The aim was a density of 4.55 g/cm³ for SrGaGeH (P3m1), within 0.04 g/cm³, by adjusting the share of Ge replaced by Si. All runs were PBEsol calculations in GPAW. I should mention that I'm limited to 0, 33.3, 66.7 and 100 %, and runs at any other setting aren't possible.

A first calculation at 0 % came out at 5.12 g/cm³. The first run used a setting at one end of the range, and its result was too high. That leaves only the settings on one side, so I tried 33.3 % next, which gave 4.83 g/cm³.

Drawing a straight line through the last two results gives about 65 % for the target. The closest setting I could use was 66.7 %, and there the result was 4.53 g/cm³. That falls within the tolerance, so no further runs were needed.